For MgGeO3 (Cmcm), the strain along [010] under uniaxial stress is varied until the minimum optical phonon frequency is 127.0 cm⁻¹ within 0.4 cm⁻¹. Each run is an r2SCAN calculation in the unnamed plane-wave code. Possible settings: 0, +0.75, +1.5 and +2.25 % only.

Starting at 0 %: 128.0 cm⁻¹.

Since the first run was at the end of the range and already came out too high, the search can move in one direction only. +0.75 % gives 127.1 cm⁻¹. This is within the tolerance, so the search ends.